### Cd3Hg2Te3S2 (Cm): setting the density by means of biaxial strain in the (001) plane

The aim is to find the biaxial strain in the (001) plane at which the density of Cd3Hg2Te3S2 (Cm) reaches 6.89 g/cm³, within 0.01 g/cm³. This is determined by calculations with LDA in the unnamed code. Calculations are available only at the following settings: -3, -1.5, 0, +1.5 and +3 %.

An initial calculation at 0 % yields 6.75 g/cm³.
With the value too low, the relation that stretching a crystal usually lowers its density determines the side on which to continue. The run at -3 % returns 6.89 g/cm³.
As this lies within the tolerance, the search terminates here.